Which share of In replaced by Al brings the mean nearest-neighbour distance of GaInAs2 (R3m) to 2.4965 Å, within 0.0030 Å? The answer is sought with PBEsol in GPAW 26.7.0. Calculations are available only at the following settings: 0, 25, 50, 75 and 100 %.

The first run, at 75 %, gives 2.4705 Å.

This is too low, and one run does not show which way to go. A second run at 100 % gives 2.4613 Å.

From the last two runs, a linear estimate gives about 4 %. The closest available setting, 0 %, yields 2.5063 Å.

The linear estimate from the last two runs is about 22 %. We take 25 %, the nearest setting available, and obtain 2.4910 Å.

Neither 0 % nor 25 % gives a result within the tolerance, although the target of 2.4965 Å falls between them and no setting lies in between. Of the two, 25 % comes closer, with 2.4910 Å. A straight line through both results meets the target at roughly 16 %.